Screening crystals that contain titanium by Debye temperature

The task is to find, among 12 crystals that contain titanium, a crystal whose Debye temperature is 340 K within 10 K. The calculations use PET-OMat-S in UPET 0.3.1. They are done one candidate at a time. Previous calculations already give one property for each candidate. That property is the mean nearest-neighbour distance. The table shows it.

| candidate | mean nearest-neighbour distance (Å) |
|---|---|
| Ti4AlPbC2 (P-6m2) | 2.342 |
| Hf3Ti3N4 (R32) | 2.158 |
| Ti2V2SiGe3 (Fmm2) | 2.628 |
| HfTi2VO8 (P-1) | 1.968 |
| Ti2AlAg (I4/mmm) | 2.834 |
| TiCu2AgW (I4mm) | 2.708 |
| TiPtSi2 (Pmn2_1) | 2.569 |
| ZrTiAl6 (P4/nmm) | 2.790 |
| TiO2 (Pbcn) | 1.880 |
| Ti2VMn4W (R-3m) | 2.527 |
| HfTi3CrN5 (I4mm) | 2.084 |
| Ti2VFe3 (P-3m1) | 2.505 |

For crystals that contain titanium, mean nearest-neighbour distance and Debye temperature tend to move in opposite directions. A larger mean nearest-neighbour distance mostly means a lower Debye temperature. This trend steers the search. Starting with TiO2, we obtain 659 K. The result is too high. TiCu2AgW has a larger mean nearest-neighbour distance, namely 2.708 Å. It comes out at 285 K. Linear estimate from the last two results: mean nearest-neighbour distance about 2.586 Å. Closest remaining candidate TiPtSi2 (2.569 Å) gives 340 K. This is the crystal we were looking for. Its result matches the target, 340 K.